Worked example: finding the biaxial strain in the (001) plane at which SrCu2Sb2 (P4/nmm) reaches a chosen density

Here is a search problem. For SrCu2Sb2 (P4/nmm), at which biaxial strain in the (001) plane does the density come to 6.539 g/cm³ within 0.006 g/cm³? The runs use rev-vdW-DF2 in CP2K. For this exercise, a calculation can be done at -1, -0.5, 0, +0.5 and +1 %, but not in between or beyond these values.

The first run, at +1 %, gives 6.458 g/cm³.

So far the result is too low. Here it helps that stretching a crystal usually lowers its density. Following that, we move to 0 %, which gives 6.521 g/cm³.

Drawing a straight line through the last two points, we expect the target near -0.29 %. We run the closest setting, -0.5 %, and get 6.550 g/cm³.

Settings -0.5 % and 0 % sit next to each other and bracket the target of 6.539 g/cm³, but both results fall outside the tolerance. So there is no setting to report, only the closest one, -0.5 %, which gives 6.550 g/cm³. Interpolating linearly between the two gives an estimate of about -0.31 %.